One candidate at a time, revPBE calculations in GPAW give the ionisation energy of 9 films with (100) faces, until one reaches 8.3 eV within 0.1 eV. A prior relaxation with PBEsol provided the crystal structures for these calculations. For each candidate, the band gap is already known from earlier calculations:

| candidate | crystal structure | film | band gap (eV) |
|---|---|---|---|
| GaIn2AsP2(100) | Imm2 | 8.2 Å | 1.2 |
| AlGaS3(100) | C2/m | 7.6 Å | 0.9 |
| SiO2(100) | rutile | 10.5 Å | 4.7 |
| Ga2O3(100) | C2/m | 17.9 Å | 2.3 |
| TiO2(100) | P4_2/mnm | 11.5 Å | 2.0 |
| ZrTiO4(100) | C2/m | 6.1 Å | 3.6 |
| Si3GeSn2(100) | Imm2 | 4.1 Å, H-capped | 1.5 |
| Li3Al2GaO6(100) | C2/m | 4.3 Å | 2.3 |
| BaSrTiO4(100) | I4mm | 9.8 Å | 1.8 |

The choice of candidate follows a trend from earlier results for films with (100) faces: where the band gap is larger, the ionisation energy is mostly higher as well.

1. Calculation of TiO2(100) comes first and gives 7.5 eV.
2. Too low. The next candidate, Ga2O3(100), has a larger band gap of 2.3 eV and gives 6.9 eV.
3. The result for Ga2O3(100) moved away from the target, against the rule of thumb, so band gap is not all that counts. The search continues. With the value too low, ZrTiO4(100) follows, with a larger band gap of 3.6 eV. It yields 7.5 eV.
4. Since the value is below the target, a crystal with a larger band gap is chosen next. This is SiO2(100), at 4.7 eV, and it gives 8.3 eV.

With this value inside the tolerance, the crystal is the one sought, and the workflow finishes after four runs.